## Share of In replaced by Sc as a means of setting the shear modulus of InCuO2 (R-3m)

The question addressed here is what share of In replaced by Sc gives InCuO2 (R-3m) a shear modulus of 35.65 GPa, within 0.40 GPa. It is answered by a sequence of optPBE-vdW calculations in VASP. Calculations are available only at the following settings: 0, 33.3, 66.7 and 100 %.

The first run, at 100 %, gives 45.47 GPa.
At the extreme setting used first, the value was too high. This leaves only the settings on one side to be tried. The run at 33.3 % gives 36.75 GPa.
The change went the right way but fell short of the target. The setting is therefore moved further, to 0 %, where the result is 35.67 GPa.
The result is within the tolerance, so no further run is needed. In total, three runs were made.